### The lattice parameter a of SnO2 (rutile) as a function of share of O replaced by P, and where it meets the target

For SnO2 (rutile), we look for the share of O replaced by P that brings the lattice parameter a to 4.7538 Å, allowing a tolerance of 0.0100 Å. Each run is a calculation with r2SCAN+D3(BJ)-ATM in the unnamed plane-wave code. The calculations are limited to a fixed set of settings, namely 0, 3.12, 6.25 and 12.5 %, and no values in between are available.

Starting at 3.12 %, we find 4.8046 Å. We are too high, but one run does not show which direction lowers the value. A second run at 0 % gives 4.7503 Å. This is within the tolerance, and the search is complete after two runs.